## Finding the biaxial strain in the (001) plane at which AlGaO3 (C2/m) reaches a target band gap

The aim of this part is to find the biaxial strain in the (001) plane at which the band gap of AlGaO3 (C2/m) reaches 3.54 eV, to within 0.01 eV, using PBEsol calculations in ABINIT. Only the settings -3, -2, -1 and 0 % were available for the runs.

I started with a run at 0 %, which gives 3.30 eV. A value below the target was obtained in the first run, which used a setting at one end of the range. The search is therefore continued on the one remaining side, with −1 %. The result is 3.40 eV. According to a straight line through the last two points, the target lies at about −2.4 %. The nearest setting that can be used is −2 %, which gives 3.48 eV. From a linear estimate based on the last two runs, the target should be reached at about −2.8 %. Running at the nearest available setting, −3 %, gives 3.54 eV. Since this result lies within the tolerance, the search was complete after four runs.